The aim was to identify the biaxial strain in the (001) plane at which AlIn7AsP7 (Pm) has a density of 4.588 g/cm³, within 0.005 g/cm³. To this end, PBEsol calculations were carried out with VASP. Runs can be performed only at the settings 0, +0.5, +1 and +1.5 %, and no intermediate values are accessible.

The search was started at 0 %, where 4.651 g/cm³ was found. The value obtained so far was too high. Since stretching a crystal usually lowers its density, the search moved to +1 %, which gave 4.587 g/cm³. This result agrees with the target within the tolerance, so that no further runs were required.